The task is to find a volume per atom of 37.2 Å³, within 0.8 Å³, among 9 crystals that contain antimony. Candidates are calculated one at a time using PBE in GPAW 26.7.0.

The table below lists the mean atomic mass of each candidate, which is already known:

```
candidate            mean atomic mass (u)
Al2Ga2InSb2As3 (Cm)                 77.65
ZnSnSb2 (I-42d)                    106.90
K2Ca2SbAs (P4mm)                    59.17
K2NbSbO6 (Fm-3m)                    38.89
In4SbAs3 (Pmm2)                    100.73
Al2GaSb2As (I-4m2)                  73.69
B4BiSbAs2 (P-42m)                   65.48
Ca6SbAsN2 (Fm-3m)                   46.52
BaSb2 (C2/m)                       126.95
```

In earlier results for crystals that contain antimony, the mean atomic mass and the volume per atom mostly rose together, with a higher mean atomic mass matching a larger volume per atom. This informs which candidate comes next. The calculation for Ca6SbAsN2, the first candidate, yields a volume per atom of 22.5 Å³. The value is short of the target, so we pick In4SbAs3, whose mean atomic mass is higher at 100.73 u. The calculation gives 31.1 Å³. To raise the value, the next candidate has a higher mean atomic mass. This is BaSb2 at 126.95 u, giving 37.1 Å³. The result is close enough to 37.2 Å³, and this crystal completes the search.